Determination of the strain along [0001] under uniaxial stress required for a target volume per atom in SnC (P6_3mc)

The aim was to identify the strain along [0001] under uniaxial stress at which SnC (P6_3mc) has a volume per atom of 15.993 Å³, within 0.020 Å³. To this end, PBEsol calculations were carried out with VASP. Only the settings -1.6, -0.8, 0, +0.8 and +1.6 % could be sampled in the calculations.

At -1.6 %, a value of 15.747 Å³ was obtained. The value obtained so far was too low. Since stretching a crystal usually gives it more volume, the search moved to 0 %, which gave 15.918 Å³.

A linear estimate from the previous two runs suggests +0.70 %. Accordingly, +0.8 % was chosen as the nearest available setting, yielding 16.007 Å³. This result agrees with the target within the tolerance, so that no further runs were required.